Among 9 crystals of four elements, a crystal is sought whose formation energy is -0.450 eV/atom ± 0.100 eV/atom. Candidates are calculated one by one with LDA in the unnamed code. For every candidate the mean atomic mass is available in advance:

\begin{tabular}{lrr}
\hline
candidate & structure & mean atomic mass (u) \\
\hline
Ta2VWO8 & P2/m & 60.4 \\
TiTlCuN2 & P-4m2 & 68.8 \\
LaBiS2O & P4/nmm & 85.6 \\
RbVMnO6 & Imma & 31.9 \\
BaSrTi2O6 & R3m & 41.7 \\
MnCoNi3Pd3 & P-4m2 & 76.2 \\
Fe3NiPtRu & P3m1 & 87.1 \\
Zn2Cd2Te3Se & R3m & 102.2 \\
Si2Ge2Sn3Pb & Fmm2 & 95.6 \\
\hline
\end{tabular}

The choice is guided by earlier results for crystals of four elements, in which a higher mean atomic mass was mostly accompanied by a higher formation energy.

1. Starting with Fe3NiPtRu, the calculated formation energy is 0.096 eV/atom.
2. The result exceeds the target. The next candidate has a lower mean atomic mass: MnCoNi3Pd3 (76.2 u), giving 0.056 eV/atom.
3. Too high. Next: TiTlCuN2, with a lower mean atomic mass (68.8 u). Result: -0.454 eV/atom.

The tolerance is met, and this crystal is the one looked for. The search took three runs.